## Which of the crystals of two elements has the wanted Fermi velocity

Using PBE in GPAW 26.7.0, we calculate the Fermi velocity of 8 crystals of two elements one by one until a value of 6.158 ×10⁵ m/s, within 0.200 ×10⁵ m/s, is found. These calculations start from structures relaxed with PBE+D3(BJ), not with the method used for the properties themselves. Before the search begins, the mean atomic mass is known for all candidates. The values are listed below.

<table>
<tr><th>candidate</th><th>structure</th><th>mean atomic mass (u)</th></tr>
<tr><td>WS3</td><td>ReO3 type</td><td>70.00</td></tr>
<tr><td>TiSe2</td><td>CdI2 type</td><td>68.60</td></tr>
<tr><td>PtSn2</td><td>P-3m1</td><td>144.17</td></tr>
<tr><td>PtSb2</td><td>P-3m1</td><td>146.20</td></tr>
<tr><td>MoN</td><td>I4/mmm</td><td>54.98</td></tr>
<tr><td>PtPb2</td><td>P-3m1</td><td>203.16</td></tr>
<tr><td>CrN</td><td>I4/mmm</td><td>33.00</td></tr>
<tr><td>TaS2</td><td>CdI2 type</td><td>81.69</td></tr>
</table>

The search is guided by a trend seen in earlier results for crystals of two elements, namely that those with a higher mean atomic mass mostly also have a higher Fermi velocity.

The first candidate is PtSb2. Its Fermi velocity is 9.998 ×10⁵ m/s.

We are above the target, so a crystal with a lower mean atomic mass comes next. For TiSe2, with 68.60 u, the value is 4.182 ×10⁵ m/s.

The linear estimate from the last two results is a mean atomic mass of about 94.96 u. Among the remaining crystals, TaS2, with 81.69 u, is nearest, and its value is 5.592 ×10⁵ m/s.

Since the value is too low, we choose PtSn2, which has a higher mean atomic mass of 144.17 u. The calculation yields 9.527 ×10⁵ m/s.

The search ends here without a match. Taken together, the results so far and the rule that guided the search place the wanted crystal at a mean atomic mass between 81.69 u and 144.17 u. However, none of the candidates still untried falls in that interval. The nearest result came from TaS2, with 5.592 ×10⁵ m/s.